Finding the pressure that gives HgCdTe2 (P3m1) a chosen volume per atom

Which pressure gives HgCdTe2 (P3m1) a volume per atom of 33.12 Å³? A deviation of up to 0.10 Å³ is accepted. The volume per atom is calculated with Stillinger-Weber in LAMMPS 22 Jul 2025. Runs are possible only at 0, 1, 2 and 4 GPa.

At 2 GPa, the result is 32.39 Å³.

The result is too low, and pressure lowers the volume per atom. So 1 GPa is the next setting. It yields 33.09 Å³. That is within the tolerance, so no further run is needed. Total: two runs.